Share of W replaced by Mo as a control on the lattice parameter a of WSeS (single layer)

Calculations with Stillinger-Weber in LAMMPS 22 Jul 2025 serve to locate the share of W replaced by Mo at which WSeS (single layer) reaches a lattice parameter a of 3.2156 Å, within 0.0005 Å. The available settings were limited to 0, 25, 50, 75 and 100 %.

With the setting at 100 %, the first result is 3.2229 Å. With the first setting already at the limit of the range and its result too high, every remaining candidate lies on one side. Next in line is 75 %, with a result of 3.2203 Å. Drawing a straight line through the last two results puts the target at about 30 %. Of the available settings, 25 % is nearest, and it gives 3.2153 Å. With this value inside the tolerance, the search stops after three runs.